The aim is to identify, among 11 crystals that contain magnesium, one with a shear modulus of 34.8 GPa within 0.8 GPa. The candidates are calculated one after the other with MACE-MPA-0 in MACE.

The table below lists the mean nearest-neighbour distance of the candidates, as obtained in earlier calculations.

```
candidate    structure  mean nearest-neighbour distance (Å)
Mg3Cd2Se2S3        R3m                                 2.53
Mg3Cd5O8          P3m1                                 2.09
MgSnS3              Cm                                 2.52
Mg3HgTe2SeS       P3m1                                 2.65
Mg3Zn2CdO6          P1                                 2.00
MgAl4HgO8        F-43m                                 1.97
Mg2Zn5CdO8          Cm                                 2.01
MgZnCd2S4         P3m1                                 2.45
Mg2Ni           I4/mcm                                 2.65
MgZnSn2O4       P4/mmm                                 2.34
Mg7V             Fm-3m                                 3.13
```

The choice is guided by a trend seen in earlier results for crystals that contain magnesium: among them, a larger mean nearest-neighbour distance mostly goes with a lower shear modulus. The search begins with MgZnCd2S4, and its shear modulus is found to be 17.8 GPa. A crystal with a smaller mean nearest-neighbour distance is needed because the last value is too low. The choice falls on Mg2Zn5CdO8 (mean nearest-neighbour distance 2.01 Å), which gives 34.8 GPa. Since this value lies within the tolerance, the crystal is identified as the one that was sought, two runs having been made in all.